# Finding a crystal with a given Debye temperature among crystals of space group P-3m1

We have 11 crystals of space group P-3m1. We want one with a Debye temperature of 193.35 K, give or take 10.00 K. Each candidate is calculated separately with SevenNet-l3i5 in SevenNet 0.13.0.

For each candidate, the mean atomic mass is already known. Here it is:

| candidate | mean atomic mass (u) |
|---|---|
| Zn2SnTeSe2 | 89 |
| ScInCu2O4 | 44 |
| LiMg2Au | 63 |
| ScTaS2 | 73 |
| NaLiTi4O6 | 26 |
| LaYMn2O6 | 43 |
| PdRu | 104 |
| Ba2SrNb3O9 | 52 |
| MnCdS2 | 58 |
| Ag3Bi2SbTe6 | 136 |
| Na3Ta2SbO9 | 46 |

We can lean on earlier results for crystals of space group P-3m1. In those, the Debye temperature is mostly lower where the mean atomic mass is higher. So we pick candidates with that in mind. We start with ScInCu2O4. The result is 373.29 K. Too high. We move to Zn2SnTeSe2, whose mean atomic mass is higher at 89 u. That gives 201.56 K. That result falls inside the tolerance. The search ends here with this crystal, after two runs.